Our task is to find, among 14 crystals of space group P3m1 that contain oxygen, a crystal whose net spin moment per atom is 0.296 μB, within 0.020 μB. Each candidate is calculated in turn with PBE+U, using VASP.

We start from values of volume per atom that were already calculated for every candidate:

| candidate | volume per atom (Å³) |
|---|---|
| LiLuCr3O8 | 11.00 |
| NaYMn3O8 | 11.74 |
| LuCr3CuO8 | 11.61 |
| MgZn4Co3O8 | 12.32 |
| Zn5Ni3O8 | 12.30 |
| Zn4CoO5 | 12.39 |
| NaYV3O8 | 12.16 |
| MgCo4O5 | 12.23 |
| NaYCr3O8 | 11.99 |
| MgMn4O5 | 13.73 |
| Ba2CoRuO6 | 13.56 |
| GaCuO2 | 12.43 |
| LiYCr3O8 | 11.29 |
| Sr6Cr5PtO18 | 12.45 |

A useful guide comes from earlier results for crystals of space group P3m1 that contain oxygen. Those with a larger volume per atom mostly have a smaller net spin moment per atom, so we pick candidates with this in mind.

1. The first candidate is GaCuO2, and its net spin moment per atom comes out as 0.032 μB.
2. The result is below the target. We therefore try LuCr3CuO8, with a smaller volume per atom of 11.61 Å³, and obtain 0.462 μB.
3. The last two results, joined by a straight line, reach the target at a volume per atom of roughly 11.93 Å³. NaYCr3O8, with 11.99 Å³, is the nearest candidate left, and its result is 0.462 μB.
4. The result is above the target. We therefore try Zn4CoO5, with a larger volume per atom of 12.39 Å³, and obtain 0.300 μB.

This is the crystal we were looking for, and the search ends here after four runs.